For NbReMo2S8 (Imm2), the aim is to find the biaxial strain in the (010) plane at which the in-plane stress becomes -2.080 GPa, within 0.400 GPa. This was done with PET-MAD-S 1.6+D3(BJ), using UPET 0.3.1. I should say that runs are possible at -1.5, -0.75, +0.75 and +1.5 % and at nothing in between.

At +1.5 %, the first calculation gave 3.355 GPa. Up to now the value is too high. It is known that more stretching needs more tensile stress. Following that, the search moves on to +0.75 %, where the result is 1.641 GPa. The linear estimate from the two latest runs is about -0.88 %. At -0.75 %, the nearest setting available, the result was -2.225 GPa. This result is close enough to -2.080 GPa, so no further runs are needed. The search took three runs in total.